### Screening crystals of space group R3 for a wanted band gap

Which of 9 crystals of space group R3 has a band gap of 0.876 eV, within 0.060 eV? To answer this, candidates are calculated one after another with PBE in VASP 6.6.1. The table below lists the formation energy of every candidate, taken from earlier calculations.

| candidate | formation energy (eV/atom) |
|---|---|
| Ag6WSiO8 | -1.066 |
| Ca3SiGe5 | -0.443 |
| PdPt3BiSb7 | -0.403 |
| Sc3InO6 | -3.019 |
| Pd4Se7S | -0.243 |
| Al6SbAs4P | -0.434 |
| NiSbO3 | -1.034 |
| KLiNbBiO6 | -1.798 |
| Mg2ZrSnS6 | -1.081 |

The next candidate was chosen using a trend from earlier results for crystals of space group R3: a higher formation energy mostly goes with a smaller band gap.

For the first candidate, NiSbO3, the result is 0.793 eV. Since the value is too low, the next candidate is Mg2ZrSnS6, with a lower formation energy of -1.081 eV/atom. Its result is 0.907 eV. This is within the tolerance, and the search ended after two runs with this crystal.